## Finding the pressure that gives Ti2In3Au3 (Amm2) a chosen lattice parameter b

For Ti2In3Au3 (Amm2), we look for the pressure that gives a lattice parameter b of 6.0230 Å (within 0.0070 Å). Calculations with MACE-MPA-0 in MACE will tell us. The answer must come from the settings we can actually run. Those are 0, 1.5, 3, 4.5 and 6 GPa, and only those.

Run one, at 4.5 GPa, gives 6.0508 Å. Physics tells us that pressure usually shortens the lattice parameters. The value is too high, so we step to 6 GPa. The result is 6.0208 Å.

The result lies within the tolerance. The search is over after two runs. Between the runs, interpolation places exactly 6.0230 Å near 5.89 GPa.